At which share of Al replaced by Ga does the band gap of YAl2N3 (Cmc2_1) come to 2.42 eV, within 0.01 eV? Calculations with PBE in GPAW are used to answer this. The geometries were taken from an earlier relaxation with PBEsol. Calculations are available only at the following settings: 0, 25, 50, 75 and 100 %.

The search begins at 25 %, which gives 2.33 eV.

This is too low, and one run does not show which way to move, so a second run is made at 0 %. It gives 2.28 eV.

The last two runs, joined by a straight line, point to about 70 %. The nearest setting that can be used is 75 %, giving 2.50 eV.

A linear estimate from the last two runs puts the target at about 48 %. The closest setting available is 50 %, and it gives 2.42 eV.

This is within the tolerance, and the search ends after four runs.

All of the runs mentioned so far are collected below, in the sequence in which they were made.

```
share replaced (%)  band gap (eV)
25                           2.33
0                            2.28
75                           2.50
50                           2.42
```